Calculations with SevenNet-0 in SevenNet were run one candidate at a time to find which of 9 crystals that contain zirconium had a shear modulus of 108 GPa, within 3 GPa. For each candidate, the mean nearest-neighbour distance was available from previous calculations. These values are listed here.

| candidate | mean nearest-neighbour distance (Å) |
|---|---|
| ZrSnPb2O6 (P4/mmm) | 2.24 |
| Zr2TiNbSi4 (Pm) | 2.55 |
| ZrHf3N4 (P-6m2) | 2.27 |
| ZrHfSnS6 (P3m1) | 2.67 |
| ZrHfRe2W2 (Imm2) | 2.79 |
| Zr2TaWSi4 (Pm) | 2.57 |
| ZrTiC2 (P4/mmm) | 2.27 |
| Zr2NO (R-3m) | 2.29 |
| ZrHf3Ti2N6 (C2/m) | 2.18 |

Earlier results for crystals that contain zirconium showed that those with a larger mean nearest-neighbour distance mostly had a lower shear modulus, and this guided the choice of candidates. The first candidate was ZrHfSnS6, whose shear modulus came out at 22 GPa. Since the value was too low, the next candidate had a smaller mean nearest-neighbour distance. This was ZrSnPb2O6, with a mean nearest-neighbour distance of 2.24 Å, and it gave 74 GPa. The value fell short of the target, so the search turned to a crystal with a smaller mean nearest-neighbour distance, ZrHf3Ti2N6 at 2.18 Å. The result was 108 GPa. That result matched 108 GPa within the tolerance, so the search stopped after three runs.